## Finding the biaxial strain in the (001) plane that gives LiInO2 (I4_1/amd) the wanted density

This search concerns LiInO2 (I4_1/amd). We want the biaxial strain in the (001) plane at which its density is 5.785 g/cm³, within 0.009 g/cm³. All runs use LDA in SIESTA. The available settings are 0, +1.2, +2.4 and +3.6 %. No other values can be used.

We start at 0 %. The result is 5.970 g/cm³. The current value is too high. Because stretching a crystal usually lowers its density, the next setting is +1.2 %. This run gives 5.916 g/cm³. A linear estimate from the last two runs gives about +4.1 %. The nearest setting available is +3.6 %. There we get 5.791 g/cm³. This is close enough to 5.785 g/cm³. We stop after three runs.